### Finding the right biaxial strain in the (0001) plane for a chosen electronic permittivity in Cs2O (R-3m)

The goal is an electronic permittivity of 4.773 for Cs2O (R-3m), give or take 0.009. The question is what biaxial strain in the (0001) plane gets there. We use PBEsol calculations in VASP to find out. Runs were possible at a fixed set of settings only. These were -3.6, -2.4, -1.2 and 0 %.

The search begins at 0 %, with a result of 4.666. With -1.2 %, the value is 4.720. This setting comes next because the first run, at one end of the range, gave a value that was too low. Only one side was left to try. Fitting a straight line to the last two runs gives about -2.4 %. So the next run is at -2.4 %. It gives 4.777. That is within the tolerance, and the search ends.